## Finding the strain along [111] under uniaxial stress that gives Lu3ScSb4 (Pm-3m) a chosen mean nearest-neighbour distance

At what strain along [111] under uniaxial stress does the mean nearest-neighbour distance of Lu3ScSb4 (Pm-3m) reach 2.9801 Å, within 0.0008 Å? Calculations with PBEsol in VASP 6.6.1 answer this. Each run must use one of the listed settings. These are -3, -1.5, 0, +1.5 and +3 %.

At 0 %, the first run gives 2.9777 Å. Here the result is too low. It is known that stretching a crystal usually moves its atoms apart. Following this, we try +1.5 %. It yields 2.9803 Å. That is close enough to 2.9801 Å. The search stops after two runs. Exactly 2.9801 Å lies at about +1.38 %, interpolated between runs.